## In3Ag3SnSb (Pm): reaching a set density by adjusting biaxial strain in the (010) plane

The aim of this search is the biaxial strain in the (010) plane that brings the density of In3Ag3SnSb (Pm) to 8.413 g/cm³ within 0.010 g/cm³. All runs use PET-OMAD-S in UPET 0.3.1. I can only run calculations at the following settings: -2.4, -1.2, 0, +1.2 and +2.4 %.

At 0 % I get 8.278 g/cm³.

The value so far was too low. Since stretching a crystal usually lowers its density, I moved to -2.4 %, on the side this points to, and obtained 8.415 g/cm³. With that, the target of 8.413 g/cm³ is met within the tolerance, after two runs in total.